Using CP2K 2026.2 and optB88-vdW, the density is calculated for candidates from a set of 12 crystals that contain nitrogen, one at a time, until a value within 0.300 g/cm³ of 6.438 g/cm³ is found. For guidance, the previously known mean atomic mass of each candidate is listed.

| candidate | structure | mean atomic mass (u) |
|---|---|---|
| SiGe3SnPbN8 | Pm | 49 |
| HfTiBr2N2 | P2_1/m | 69 |
| HfTi2N3 | P-3m1 | 53 |
| AlB5N6 | Amm2 | 14 |
| B2PN | P-6m2 | 17 |
| BaCSIN | P2_1/m | 64 |
| TaN | NiAs type | 97 |
| TaNb2N3 | Immm | 68 |
| AlGa4N5 | I-4m2 | 38 |
| HfTiBrN2Cl | Pm | 62 |
| YGa2N3 | Immm | 45 |
| La6AlInN2 | Fm-3m | 100 |

For crystals that contain nitrogen, earlier results indicate that mean atomic mass and density mostly rise together: a higher mean atomic mass goes with a higher density. This relation is used to select candidates.

Candidate 1: AlB5N6. Calculated density: 2.293 g/cm³.

The value is too low. YGa2N3, with its higher mean atomic mass of 45 u, is calculated next and yields 6.406 g/cm³.

The value lies within the tolerance around the target of 6.438 g/cm³, so this crystal is the one sought.